Among 9 crystals of three elements, I searched for one with a maximum atomic spin moment of 0.8 μB, to within 0.1 μB, calculating candidates one by one with HSEsol in the unnamed plane-wave code.

Earlier calculations give the following mean nearest-neighbour distance for the candidates:

```
candidate,structure,mean nearest-neighbour distance (Å)
Zn2Ni5Cu,I4/mmm,2.476
Cr2AlN,P6_3/mmc,2.170
Fe2CoPt5,I4/mmm,2.697
Fe2CoSn,F-43m,2.590
Fe2PdPt5,I4/mmm,2.722
TiVO4,P2_12_12_1,1.810
MnFe2Pt5,I4/mmm,2.725
Fe2NiPt5,I4/mmm,2.689
Fe2PtSn,F-43m,2.677
```

Among crystals of three elements, a larger mean nearest-neighbour distance has mostly gone with a larger maximum atomic spin moment in earlier results, so I let that guide which candidate to try.

The first run, on MnFe2Pt5, gives 4.3 μB. Too high, so I move to a smaller mean nearest-neighbour distance and pick TiVO4 (1.810 Å). The result is 0.8 μB. The result is close enough to 0.8 μB, which makes this the crystal I was after.